At which biaxial strain in the (001) plane does GaAlSb2 (P-4m2) have a volume per atom of 30.07 Å³, within 0.08 Å³? The calculations below, done with PBE+D3 in SIESTA, answer this. The available settings for runs are -1.2, 0, +1.2 and +2.4 %, and no others.

At 0 %, the first run gives 29.92 Å³. The value so far is too low. Since stretching a crystal usually gives it more volume, the next run was +2.4 %, which gave 30.66 Å³. The target lies between the results at 0 % and +2.4 %, so the next run is at +1.2 %, between them. It gives 30.30 Å³. Between the neighbouring settings 0 % and +1.2 %, the result crosses 30.07 Å³, but neither one is within the tolerance. So no available setting meets the target. The closest result is 29.92 Å³, from 0 %. Linear interpolation puts 30.07 Å³ at about +0.5 %.